Selection of a crystal by maximum zone-centre phonon frequency without LO shift from crystals of space group P4/mmm

The task was to identify which of 9 crystals of space group P4/mmm has a maximum zone-centre phonon frequency without LO shift of 256 cm⁻¹ within 5 cm⁻¹. The maximum zone-centre phonon frequency without LO shift was computed successively for individual candidates with r2SCAN in GPAW. The volume per atom of each candidate, known from earlier calculations, is listed in the following table.

| candidate | volume per atom (Å³) |
|---|---|
| HfCrFe2 | 13.04 |
| TiGa | 15.49 |
| K2IBr | 40.61 |
| LiBi | 24.02 |
| ZrHfB2 | 14.44 |
| TiIn | 18.85 |
| NaYAsBr | 25.18 |
| NaBi | 28.26 |
| TeSe3 | 24.73 |

For crystals of space group P4/mmm, earlier results indicate that the maximum zone-centre phonon frequency without LO shift is mostly lower where the volume per atom is larger. The search made use of this relation. The first candidate, K2IBr, gives a maximum zone-centre phonon frequency without LO shift of 139 cm⁻¹. As the result falls short of the target, we turned to a crystal with a smaller volume per atom, namely NaBi (28.26 Å³), which yields 160 cm⁻¹. To raise the result, we selected a crystal with a smaller volume per atom: TiIn, at 18.85 Å³. Its calculation yields 239 cm⁻¹. A straight line through the two most recent results meets the target at a volume per atom near 16.83 Å³. The nearest remaining candidate, TiGa with 15.49 Å³, gives 269 cm⁻¹. With the target set at 256 cm⁻¹, the search did not yield a matching crystal. The rule applied throughout, together with the results obtained, constrains the volume per atom of the wanted crystal to lie between 15.49 Å³ and 18.85 Å³. None of the candidates not yet examined falls in this window, and the best approximation remains TiGa, with 269 cm⁻¹.